The task is to find the strain along [0001] under uniaxial stress at which the transverse strain of GaInP2 (P3m1) reaches 0.18 %, within 0.02 %. GFN1-xTB calculations in tblite provide the answer. The setup permits calculations at -1, -0.5, +0.5 and +1 % and at no other settings.

The first run, at -0.5 %, gives 0.13 %. The current result is too low, and a crystal that is stretched in one direction usually shrinks across it. The search therefore tries -1 % next and obtains 0.25 %. The available settings do not include one that hits the target. Settings -1 % and -0.5 % are adjacent and their results enclose 0.18 %, but both miss the tolerance. Setting -0.5 % gives the closer value, 0.13 %. A straight line through the two results crosses the target at about -0.71 %.